**Locating the strain along [010] under uniaxial stress that gives Cd8Te5Se3 (Pm) a chosen mean nearest-neighbour distance**

This brief seeks the strain along [010] under uniaxial stress that brings the mean nearest-neighbour distance of Cd8Te5Se3 (Pm) to 2.7176 Å within 0.0004 Å, using r2SCAN in VASP. Calculations are restricted to -3.6, -2.4, -1.2 and 0 %, with no values in between.

The first run, at −1.2 %, gives 2.7235 Å.

With the result too high and given that stretching a crystal usually moves its atoms apart, the search moves to −3.6 %: 2.7176 Å.

The result is close enough to the target, and no further runs are needed.